### A search over pressure for a chosen lattice parameter c of ZnIn2O4 (Pnma)

To find the pressure at which ZnIn2O4 (Pnma) had a lattice parameter c of 10.26 Å, within 0.02 Å, a series of PBEsol calculations was run in VASP. Only the settings 0, 1.5, 3, 4.5 and 6 GPa were available for the runs.

The first value obtained, at 3 GPa, was 10.34 Å.

The value so far was too high. Since pressure usually shortens the lattice parameters, the next run used 6 GPa, which gave 10.18 Å.

Drawing a straight line through the last two results placed the target near 4.5 GPa. The closest setting available was 4.5 GPa, and it gave 10.26 Å.

The search was therefore finished, having reached 10.26 Å within the tolerance.